## Which share of Fe replaced by Co gives FeMoB (P-62m) the wanted density of states near the Fermi level

The goal is the share of Fe replaced by Co that brings the density of states near the Fermi level of FeMoB (P-62m) to 0.815 states/eV per atom, with a tolerance of 0.010 states/eV per atom. The runs use PBE in VASP 6.6.1. All calculations use structures relaxed beforehand with PBEsol. We can run calculations only at 0, 33.3, 66.7 and 100 %.

The first run, at 33.3 %, gives 0.674 states/eV per atom.

Too low, and with only one run the right direction is unclear, so we probe 0 %, which returns 0.589 states/eV per atom.

A straight line through the two latest results meets the target near 89 %, so the next run uses 100 % and returns 0.820 states/eV per atom.

The target of 0.815 states/eV per atom is met within the tolerance, so no further run is needed.